So for CoRu (R-3m), we're looking for the thickness of a film with (11-20) faces where the net spin moment per atom comes out at 0.51 μB, within 0.01 μB. The runs are LDA, done in SIESTA. The geometries here were relaxed with PBEsol first. These calculations used them as they were. The choices are 5.2, 6.4, 7.7 and 9 Å. Those are the only settings we can run.

We start at 6.4 Å. That gives 0.61 μB.

We're above the target. Which way to move? One run can't say. So we try 5.2 Å, and get 0.65 μB.

Oops, further off than before. We go the other way, to 7.7 Å. It gives 0.55 μB.

Good direction. Not enough, though. We push on to 9 Å and get 0.51 μB.

This one is within the tolerance. So we are finished. It took four runs.

To sum up, here are all the runs in the order we made them.

```
thickness (Å)  net moment per atom (μB)
6.4                                0.61
5.2                                0.65
7.7                                0.55
9                                  0.51
```